## Finding the biaxial strain in the (001) plane at which CdTe (zinc blende) reaches a target density

The task is to find the biaxial strain in the (001) plane at which CdTe (zinc blende) has a density of 5.924 g/cm³, to within 0.009 g/cm³. Calculations with Stillinger-Weber, performed in LAMMPS 22 Jul 2025, provide the answer. Each run must use one of the following settings: -3, -2, -1 and 0 %.

The first run, at 0 %, gives 5.864 g/cm³. It is known that stretching a crystal usually lowers its density. With the present value too low, the search therefore continues with −1 %, and the result is 5.923 g/cm³. Since this is within the tolerance, the search is complete.